Search over biaxial strain in the (001) plane for a target band gap of SiGe2Sn3N8 (Pm)

For SiGe2Sn3N8 (Pm), the biaxial strain in the (001) plane is sought at which the band gap equals 1.08 eV to within 0.01 eV. The runs were made in SIESTA with WC. All calculations were performed on structures previously relaxed with r2SCAN. Runs are possible at -2, -1, 0, +1 and +2 % and at no other settings.

A first run was made at 0 %, giving 1.05 eV. The result is too low. Since one run does not show which way to go, a second run was made at +1 %, giving 0.99 eV.

Since the last step moved away from the target, a run on the other side, at -2 %, was made and gave 1.11 eV. According to a straight line through the last two points, the target lies at about -1.2 %. A run at the nearest setting, -1 %, yielded 1.09 eV. The tolerance is met, so the search is ended here.

For reference, the runs are tabulated below in the sequence in which they were performed.

```
strain (%)  band gap (eV)
0                    1.05
1                    0.99
-2                   1.11
-1                   1.09
```